Using MACE-MPA-0 in MACE 0.3.16, I calculate the formation energy of one candidate at a time until one of 12 crystals that contain tin reaches -1.731 eV/atom, within 0.090 eV/atom.

The following table lists the mean nearest-neighbour distance for every candidate, as known from earlier calculations.

```
candidate           mean nearest-neighbour distance (Å)
FeCu2SnS4 (I-42m)                                 2.324
GeSnSe2 (R-3m)                                    2.891
SnO2 (Pbca)                                       2.070
Ba2SnO4 (I4/mmm)                                  2.263
GeSnPb5C5 (Cm)                                    2.302
Mg2In2HgSn (Pm)                                   3.100
Zn3Al2SnO8 (Cm)                                   1.947
TiSnPb2O6 (Pm)                                    2.063
SnPbBi2O6 (R32)                                   2.157
Mn3CuAu2Sn2 (Amm2)                                2.783
Sn4Te2SeS5 (Cm)                                   2.676
Sn4Pb6Te6SeS3 (C2)                                3.058
```

Earlier results for crystals that contain tin show that those with a larger mean nearest-neighbour distance mostly have a higher formation energy. I use this to guide my choice.

I start with TiSnPb2O6, whose formation energy comes out as -1.997 eV/atom. Since the value is too low, I choose a crystal with a larger mean nearest-neighbour distance, namely SnO2 at 2.070 Å. Its result is -1.770 eV/atom. So this is the crystal the search was after, and I stop here.